Using GPAW with PBEsol, we calculate the formation energy of 14 crystals that contain hafnium one at a time until one comes within 0.09 eV/atom of -1.21 eV/atom. Below we list the mean atomic mass, which is already available for all candidates.

| candidate | structure | mean atomic mass (u) |
|---|---|---|
| CsRbHfI6 | F-43m | 128.70 |
| Hf3PbSe8 | Cmmm | 114.54 |
| Hf3V2Al3 | P6_3/mcm | 89.79 |
| HfSnTe4 | Imma | 134.60 |
| HfMoGe | I4mm | 115.69 |
| Hf2NbC2N | P3m1 | 81.32 |
| HfNbSn2O6 | P4/mmm | 60.48 |
| HfV3O8 | C2/m | 38.28 |
| Hf5SiN8 | I-4 | 73.76 |
| Ca2HfRuO6 | C2/m | 45.57 |
| HfGe2Pb | P-4m2 | 132.74 |
| SrMgHf2O6 | I-42m | 56.49 |
| ZrHfSe4 | Cmmm | 97.60 |
| HfRhSi | P-62m | 103.16 |

Among crystals that contain hafnium, earlier results indicate that the mean atomic mass and the formation energy tend to rise together. This is used to guide the choice.

Our first calculation, for HfNbSn2O6, yields -2.19 eV/atom. With the result below the target, we try Hf3V2Al3, whose mean atomic mass of 89.79 u is higher. Its result is -0.28 eV/atom. A linear estimate through the two most recent results gives a mean atomic mass of about 75.52 u. Of the candidates still available, Hf5SiN8 lies nearest at 73.76 u, and its result is -1.42 eV/atom. A linear estimate from the last two results points to a mean atomic mass near 76.71 u. The nearest remaining candidate is Hf2NbC2N, at 81.32 u, which yields -1.16 eV/atom. That meets the target: Hf2NbC2N gives -1.16 eV/atom, after four runs in total.